The task is to find, among 12 crystals of three elements, a crystal with a maximum zone-centre phonon frequency without LO shift of 237.0 cm⁻¹ within 20.0 cm⁻¹. We calculate one candidate after another with LDA, using VASP. Before the search, we collect the known mean atomic mass of every candidate in a table.

| candidate | structure | mean atomic mass (u) |
|---|---|---|
| Sc2BN3 | P-3m1 | 24 |
| LuInN2 | P3m1 | 79 |
| CoNiSn2 | P4/mmm | 89 |
| YInF6 | P4/mmm | 40 |
| Hg2SeS | P-4m2 | 128 |
| Ga2AsP | Pmn2_1 | 61 |
| Al4AsP3 | Amm2 | 34 |
| ZnGeN2 | P3m1 | 42 |
| LaPd2As2 | I4/mmm | 100 |
| SiPbO3 | cubic perovskite | 57 |
| LuAlO3 | R32 | 50 |
| SiGeO4 | Cmmm | 27 |

Earlier results show a trend for crystals of three elements. When their mean atomic mass is higher, their maximum zone-centre phonon frequency without LO shift is mostly lower, so I let this guide the choice.

1. The search opens with Sc2BN3, which gives 753.7 cm⁻¹.
2. To bring the result down, we look for a crystal with a higher mean atomic mass. LaPd2As2, at 100 u, gives 246.7 cm⁻¹.

This matches 237.0 cm⁻¹ within the tolerance, so the search ends here after two runs.